The question for this part of the work was which of 11 crystals that contain iodine reaches an effective hole mass of 0.744 mₑ, within 0.040 mₑ. We answered it with PBE calculations in CP2K 2026.2, one candidate after another. The geometries entering these calculations come from an earlier relaxation with PBEsol.

The table below lists the band gap of the candidates, taken from calculations carried out earlier.

| candidate | band gap (eV) |
|---|---|
| Cs2GePbIBr5 (I4mm) | 0.82 |
| CsPbIBr2 (Amm2) | 1.62 |
| CsRbPb2I6 (P4/mmm) | 1.17 |
| RbTlPb2I6 (P4/mmm) | 1.24 |
| Li6ICl5 (Cmmm) | 5.58 |
| Li3IBr2 (I4/mmm) | 4.43 |
| Ag6ICl5 (Cmmm) | 0.68 |
| Cs2GePbI4Br2 (I4/mmm) | 0.54 |
| Cs3RbI2Br2 (R-3m) | 3.98 |
| Cd2As3I (C2/c) | 0.82 |
| Rb3Ge3I6Br2Cl (Cm) | 0.38 |

Earlier results for crystals that contain iodine show that those with a larger band gap mostly also have a larger effective hole mass, and this was used to guide the choice of candidates.

1. For Li6ICl5, the first candidate, the effective hole mass turned out to be 0.996 mₑ.
2. That was higher than wanted, so the search continued with Li3IBr2, which has a smaller band gap at 4.43 eV. Its result was 0.723 mₑ.

This is the crystal that was sought, so the search ended here after two runs.